Using GPAW 26.7.0 and HSE06@PBE, the band gap of 13 crystals of space group Pm that contain nitrogen is calculated one candidate at a time until a value of 1.5 eV within 0.1 eV is found. The calculations were performed on structures relaxed in advance with LDA. Values of mean atomic mass, already known, are tabulated for the candidates below.

```
candidate     mean atomic mass (u)
HfSi2N4                       41.5
Ge2SiN4                       32.8
GaAlN2                        31.2
Hf3GeSn4N8                    74.7
Nb3Al2GaN8                    36.7
SnH5CI2BrN2                   41.5
Nb3AlGa2N8                    39.8
HfSi2GeSn2N8                  46.9
HfGe3Sn4N8                    61.5
YAlGa2N4                      38.9
SiGe5N8                       35.9
SnH5CIBr2N2                   37.5
Si2GeN4                       26.4
```

Among crystals of space group Pm that contain nitrogen, a higher mean atomic mass has mostly gone with a smaller band gap in earlier results. The choice of candidate is guided by this.

The first candidate is GaAlN2, with a calculated band gap of 4.4 eV. A higher mean atomic mass is sought because the last value is too high. The candidate HfSi2GeSn2N8 (46.9 u) is taken and gives 2.9 eV. By linear estimate, the target corresponds to a mean atomic mass of about 61.6 u. The next candidate is therefore HfGe3Sn4N8, whose mean atomic mass is 61.5 u. It gives 1.4 eV. This is the crystal that was looked for. The search is concluded after three runs.